The biaxial strain in the (010) plane at which Pt3IrSi4 (Pm) attains a prescribed mean nearest-neighbour distance

We determine the biaxial strain in the (010) plane for which the mean nearest-neighbour distance of Pt3IrSi4 (Pm) comes to 2.423 Å, within 0.001 Å, by a sequence of calculations with PBE in VASP 6.6.1. At settings other than -2.4, -1.2, 0, +1.2 and +2.4 %, no runs could be done.

Starting at 0 %, one obtains 2.425 Å. The current result is too high, and stretching a crystal usually moves its atoms apart. This fixes the side on which the next setting is chosen. At -2.4 % the calculation gives 2.414 Å. The runs at -2.4 % and 0 % lie on either side of the target, and -1.2 % is chosen between them. The calculation gives 2.419 Å. No available setting meets the tolerance. The target of 2.423 Å lies between the results for the neighbouring settings -1.2 % and 0 %, of which 0 % comes closer, at 2.425 Å. A straight line through the two results reaches the target near -0.4 %.